This search looks for the biaxial strain in the (0001) plane that brings the mean nearest-neighbour distance of BiSbS2 (P3m1) to 2.7892 Å (tolerance 0.0010 Å). Calculations use PET-OMat-S+D3(BJ) in UPET. The available settings are limited to 0, +1.2, +2.4 and +3.6 %, and the answer must be sought among these.

At 0 % the first run comes out at 2.7809 Å. +1.2 % is the next setting to try, since the current value is too low and stretching a crystal usually moves its atoms apart. It comes out at 2.7885 Å. Close enough to 2.7892 Å, so we're done.